Our target is a band gap of 2.9 eV, within 0.1 eV, among 11 crystals that contain aluminium. Candidates are calculated one at a time with LDA in GPAW 26.7.0. The crystal structures had been relaxed with r2SCAN before these calculations.

For guidance we list the known mean atomic mass of each candidate:

```
candidate	mean atomic mass (u)
LiAlSe2 (I-42d)	48.0
KAlSiO4 (P6_3)	22.6
AlGa2InSb4 (Cm)	96.0
AlGa6InN8 (Cm)	42.0
ScAlGa2N4 (Pm)	33.4
NbAlO4 (I-4m2)	30.6
Al3GaSe4 (I-42m)	58.3
AlIn2P2N (Pm)	55.4
Al2PN (P4/mmm)	24.7
AlGa5As6 (C222)	68.8
ScAl2InS6 (Cm)	40.6
```

Earlier results for crystals that contain aluminium show that those with a higher mean atomic mass mostly have a smaller band gap, and we use this to guide the choice among them.

For AlGa2InSb4, the first candidate, we obtain 0.0 eV. To bring the result up, we pick a crystal with a lower mean atomic mass, namely AlIn2P2N (55.4 u), and obtain 0.0 eV. The result falls short of the target, which points to a lower mean atomic mass. We therefore take KAlSiO4 (22.6 u) and obtain 4.4 eV. Following a straight line through the previous two results, the target lies at a mean atomic mass of about 33.8 u. We therefore take ScAlGa2N4, whose mean atomic mass of 33.4 u is closest among the rest, and obtain 2.8 eV. This is close enough to 2.9 eV to satisfy the tolerance, and we take this crystal as the result.